The formation energy of Si3Ge2Sn3C4 (Cm) is to be brought to 0.629 eV/atom, within 0.005 eV/atom, by choosing the share of Sn replaced by Pb. Calculations use PET-OMat-S in UPET. Only the settings 0, 33.3, 66.7 and 100 % are available for calculation.

A first calculation at 0 % gives 0.522 eV/atom.
A value that is too low at the end of the range leaves only one direction open. This was the case for the first run. The next run used 66.7 %. The calculation gave 0.631 eV/atom.
The deviation from 0.629 eV/atom is within the tolerance. In total, the search took two runs.